The question addressed is which pressure gives LiC (Immm) a minimum direct gap of 3.067 eV to within 0.020 eV. The answer comes from a series of PBE+D3 calculations in SIESTA 5.4.2. No runs can be made between the listed settings, which are 0, 2, 4 and 8 GPa.

The initial run is made at 4 GPa and returns 2.947 eV. Because the result is too low and one run cannot tell which way to go, 2 GPa is tried as a second setting, giving 3.069 eV. The result is within the tolerance, so the workflow accepts it and stops the search.